# Which of the crystals of space group P4/nmm that contain cobalt has the wanted maximum atomic spin moment

The aim is to find, among 9 crystals of space group P4/nmm that contain cobalt, one whose maximum atomic spin moment is 1.10 μB within 0.08 μB. Candidates are done one at a time, with PBEsol in GPAW. Earlier calculations give the mean nearest-neighbour distance for each candidate. They are listed below.

```
candidate  mean nearest-neighbour distance (Å)
AlCo                                    2.4003
FeCoPtMo                                2.5995
CoRu                                    2.4978
BaCoPF                                  2.4035
LaCoAsO                                 2.3335
FeCo                                    2.4274
Co2As                                   2.2700
CoAg                                    2.5308
TiCo                                    2.4551
```

For crystals of space group P4/nmm that contain cobalt, earlier results link mean nearest-neighbour distance and maximum atomic spin moment. A larger mean nearest-neighbour distance usually comes with a larger maximum atomic spin moment. The next candidate is chosen on this basis. The first calculation, for CoAg, gives 1.65 μB. Since this exceeds the target, the search moves to a smaller mean nearest-neighbour distance. TiCo has 2.4551 Å and gives 1.04 μB. This crystal is the one sought. No further candidates need checking.